A target ionisation energy among films with (111) faces

To find an ionisation energy of 4.21 eV within 0.10 eV among 10 films with (111) faces, the candidates are calculated one by one with PBE in VASP 6.6.1.

The following table reports the band gap of each candidate from earlier calculations.

| candidate | crystal structure | film | band gap (eV) |
|---|---|---|---|
| Cs2SnI6(111) | Fm-3m | 20.9 Å | 0.41 |
| CeO2(111) | fluorite | 6.3 Å | 1.77 |
| PbF2(111) | fluorite | 6.9 Å | 4.50 |
| Ca2BrF3(111) | – | 13 Å, Br at the surface | 4.31 |
| Rb2TeCl6(111) | Fm-3m | 6.1 Å | 2.77 |
| Mg2Ge(111) | antifluorite | 11.1 Å | 0.52 |
| BaF2(111) | fluorite | 10.9 Å | 6.07 |
| MgTe2(111) | Pa-3 | 12.3 Å | 0.73 |
| Li2O(111) | antifluorite | 8.0 Å | 2.93 |
| Tl2SnCl6(111) | Fm-3m | 17.8 Å | 2.56 |

Within films with (111) faces, earlier results link a larger band gap to a higher ionisation energy in most cases. The candidates are chosen accordingly.

The search starts with CeO2(111), whose ionisation energy comes out as 6.24 eV. Too high a value calls for a smaller band gap, so Mg2Ge(111) (0.52 eV) follows. It gives 3.31 eV. From a linear estimate, the target corresponds to a band gap of about 0.90 eV. The search continues with MgTe2(111), whose band gap of 0.73 eV is nearest, and obtains 5.58 eV. The search ends without a match. According to the results obtained and the rule guiding the search, the wanted crystal should have a band gap between 0.52 eV and 0.73 eV, yet no candidate still untried falls in this range. The nearest value, 3.31 eV, belongs to Mg2Ge(111).